For P (Cmce), the pressure is varied until the minimum optical phonon frequency comes to 80 cm⁻¹ within 1 cm⁻¹. Method: PBE+D3(BJ), program: GPAW. Calculations can be carried out at 0, 0.5, 1 and 2 GPa and at no other settings.

Starting at 0 GPa, a value of 90 cm⁻¹ is found. 1 GPa was chosen next, because the first run, made at one end of the range, had given a value that was too high and left settings on only one side. It gave 80 cm⁻¹. The value is within the tolerance, and the search was stopped here, after two runs.